This section describes how I searched for the isotropic strain at which the energy above the undeformed crystal of W (bcc) equals 16 meV/atom within 4 meV/atom, with calculations at the r2SCAN level in the unnamed plane-wave code. Only +0.5, +1, +1.5, +2, +2.5 and +3 % can be used as settings.

A first run at +2 % results in 54 meV/atom. At this point the result was too high. It is known that the energy rises as the crystal is deformed further, so the next run used +1.5 % and gave 31 meV/atom. The last step went in the right direction but not far enough, so I continued to +1 %. It gives 14 meV/atom. That is close enough to the target of 16 meV/atom, and no further runs were needed.

Below, each run mentioned in the text appears in the order in which I performed it.

```
strain (%)  energy above the undeformed crystal (meV/atom)
2                                                       54
1.5                                                     31
1                                                       14
```